The aim is the biaxial strain in the (001) plane that brings the density of BaTiO3 (cubic perovskite) to 5.957 g/cm³, within 0.010 g/cm³. Calculations with PET-MAD-S 1.6 in UPET answer this. Calculations are available only at -1.5, -0.75, 0, +0.75 and +1.5 %.

We start at 0 %, which gives 6.080 g/cm³.

The result is too high. It is known that stretching a crystal usually lowers its density, which points to +1.5 %. The run at +1.5 % gives 5.961 g/cm³. This lies within tolerance, so the search stops after two runs.